We want the volume per atom of Ti2SnPbO6 (P4/mmm) to come to 11.85 Å³, give or take 0.02 Å³, and we look for the pressure that does this. Each run is a PBEsol calculation in the unnamed plane-wave code. Only 0, 1.5, 3, 4.5 and 6 GPa can be chosen as settings for a run.

At 4.5 GPa, the starting point, the result is 11.68 Å³. So far the result is too low. We know that pressure lowers the volume per atom, and this tells us which side to move to. The next setting is 3 GPa, and it gives 11.77 Å³. From the last two runs, a straight line suggests 1.7 GPa. We take the nearest available setting, 1.5 GPa, and obtain 11.86 Å³. This matches the target of 11.85 Å³ within the tolerance, so the search stops after three runs.